The task is to find, among 11 crystals that contain oxygen, a crystal whose density is 7.3 g/cm³ within 0.1 g/cm³. The calculations use PBEsol in VASP 6.6.1. They are done one candidate at a time.

Each candidate's mean atomic mass is known in advance, as follows:

| candidate | mean atomic mass (u) |
|---|---|
| BaSc2SnO6 (P4/mmm) | 44 |
| LuScAl2O6 (P-3m1) | 37 |
| LiIO3 (P6_3) | 36 |
| InAgO (C2/m) | 80 |
| KNaGa2O4 (C2/m) | 33 |
| NdBrO (P4/nmm) | 80 |
| Rb2TaNbO6 (Pm) | 54 |
| TaNbO5 (Pmn2_1) | 51 |
| Mg2Zn3CdO6 (P31m) | 38 |
| Na2VNO6 (R32) | 21 |
| ZnGeSnO4 (Imma) | 46 |

Earlier results for crystals that contain oxygen show a trend. Those with a higher mean atomic mass mostly have a higher density. We use this to guide the choice. First candidate: LuScAl2O6, with a density of 5.7 g/cm³. The last result is too low. So the next candidate has a higher mean atomic mass: Rb2TaNbO6, at 54 u. It gives 6.8 g/cm³. Too low. The next choice is InAgO, whose mean atomic mass is higher, at 80 u. Its result is 7.3 g/cm³. That crystal meets the target of 7.3 g/cm³. The search ends after three runs.